# The in-plane stress of MgZnSn2O6 (R3) as a function of biaxial strain in the (0001) plane

The question is which biaxial strain in the (0001) plane gives MgZnSn2O6 (R3) an in-plane stress of -5.40 GPa, within 0.50 GPa. Runs at several settings with PBEsol in the unnamed code answer it. For reference, the available settings are -1.5, -0.75, +0.75 and +1.5 %, and no others.

The search starts at +1.5 %, with a result of 5.08 GPa. The current value is too high. From physics, more stretching needs more tensile stress, so the search steps to +0.75 %. This gives 2.59 GPa. A linear estimate based on the two most recent runs points to about -1.66 %. Running at the nearest setting, -1.5 %, gives -5.46 GPa. This falls within the tolerance, so the search is complete.

All runs described so far appear in the following table, in the order they were carried out.

<table>
<tr><th>strain (%)</th><th>in-plane stress (GPa)</th></tr>
<tr><td>1.5</td><td>5.08</td></tr>
<tr><td>0.75</td><td>2.59</td></tr>
<tr><td>-1.5</td><td>-5.46</td></tr>
</table>